### Search over thickness of a film with (010) faces for a chosen density of states near the Fermi level of TaW (Cmmm)

A density of states near the Fermi level of 0.926 states/eV per atom, within 0.020 states/eV per atom, is targeted for TaW (Cmmm) by varying the thickness of a film with (010) faces. All runs were made in FLEUR MaX-R8.1 with PBE. Runs can only be performed at the following settings: 4.6, 6.9, 9.2 and 11.5 Å.

Starting at 11.5 Å, the result is 0.808 states/eV per atom. 6.9 Å was taken next, giving 0.934 states/eV per atom. This follows because the first run, made at an extreme setting, was too low, so only settings on one side were left. This falls within the tolerance, so the search is complete after two runs.